Goal: a minimum direct gap of 0.98 eV, within 0.10 eV, among 12 crystals of four elements. Method: vdW-DF-cx in VASP, applied to one candidate after another. Structure relaxation was done separately, with rVV10. The candidates and their known mean atomic mass:

\begin{tabular}{lrr}
\hline
candidate & structure & mean atomic mass (u) \\
\hline
H4SeCN2 & P2\_12\_12 & 15.38 \\
ZrSnSeS3 & P3m1 & 64.18 \\
PdPtSe4O10 & P-1 & 48.59 \\
HfSnSeS3 & P3m1 & 78.73 \\
TeH4CN2 & P2\_12\_12 & 21.46 \\
MgSiGe2O5 & P3m1 & 30.85 \\
H4CSN2 & P2\_12\_12 & 9.51 \\
SnPbTeSe & R3m & 133.12 \\
GaGe2BiSe5 & P3m1 & 90.98 \\
H4CN2O & P2\_12\_12 & 7.51 \\
GeSnTeSe & R3m & 99.48 \\
MgHfGe2O5 & P3m1 & 47.56 \\
\hline
\end{tabular}

Among crystals of four elements, a higher mean atomic mass mostly goes with a smaller minimum direct gap. Earlier results show this. It guides which candidate to try next. The search begins with TeH4CN2, which gives 1.95 eV. The last result is too high. So the next candidate has a higher mean atomic mass: MgHfGe2O5, at 47.56 u. It gives 1.00 eV. That crystal meets the target of 0.98 eV. The search ends after two runs.